# Screening crystals that contain gallium for a given c-axis phonon-limited resistivity at 300 K

Which of 14 crystals that contain gallium has a c-axis phonon-limited resistivity at 300 K of 56.51 μΩ cm, within 4.00 μΩ cm? We answer this by calculating the c-axis phonon-limited resistivity at 300 K of one candidate after another with PBEsol in the unnamed plane-wave code.

The Drude plasma energy of each candidate is known from earlier calculations and is listed below.

```
candidate	structure	Drude plasma energy (eV)
YTiGa	P4/nmm	2.631
V2Ga	I4/mmm	3.902
NbGa3	I4/mmm	2.296
SrAl2Ga2	P-3m1	4.883
SrGa3Pt	I4mm	5.564
CaZn3Ga	I4mm	6.739
TiGaRu2	P4/mmm	4.988
V2GaC	R3m	3.985
Li3Ga2	R-3m	5.680
BaGa3Pt	I4mm	5.029
SrGa4	I4/mmm	4.714
NbGaCo2	P4/mmm	5.316
NaAlGa	P4/nmm	5.083
Ga2SbP	R-3m	7.860
```

The choice of candidates follows a trend from earlier results for crystals that contain gallium: a higher Drude plasma energy mostly comes with a lower c-axis phonon-limited resistivity at 300 K. As the first candidate, CaZn3Ga has a c-axis phonon-limited resistivity at 300 K of 10.99 μΩ cm. Being below the target, the result calls for a lower Drude plasma energy. The next candidate, SrAl2Ga2 at 4.883 eV, gives 36.75 μΩ cm. The linear estimate from the last two results places the target near a Drude plasma energy of 3.459 eV. The closest remaining candidate is V2Ga, at 3.902 eV, which yields 101.72 μΩ cm. Linear estimation from the last two results points to a Drude plasma energy of about 4.585 eV. We take SrGa4, whose Drude plasma energy of 4.714 eV is the closest available, and obtain 41.51 μΩ cm. To raise the result, we select V2GaC, with a lower Drude plasma energy of 3.985 eV. Its value is 53.61 μΩ cm. The search is thus complete after five runs, with this crystal as the result.